The question is at which biaxial strain in the (0001) plane the mean nearest-neighbour distance of Co2Ni3Si10 (R-3m) reaches 2.323 Å, within 0.001 Å. I answered it with MACE-MPA-0 calculations in MACE. For this I'm restricted to runs at -1.6, -0.8, 0, +0.8 and +1.6 %.

First I tried 0 %. That gives 2.320 Å. At this point the value is too low. Since stretching a crystal usually moves its atoms apart, I moved to +1.6 %, which gave 2.326 Å. Linearly, the last two runs point to about +0.80 %. I used +0.8 %, the nearest available setting, which comes out at 2.323 Å. That is within the tolerance, so I stopped there.